At which biaxial strain in the (0001) plane does K2BaMgP2O8 (P-3m1) attain a band gap of 5.806 eV, within 0.007 eV? The question was addressed by a series of TPSS calculations in VASP. These calculations start from structures relaxed with a different method, r2SCAN. Runs can be carried out at -1.5, -1, -0.5 and 0 % and at no other settings.

The search was started at -1 %, where a value of 5.855 eV was obtained. A value above the target was obtained, and one run alone gives no direction, so -0.5 % was tried next, with the result 5.806 eV. With this result inside the tolerance, the search was concluded after two runs.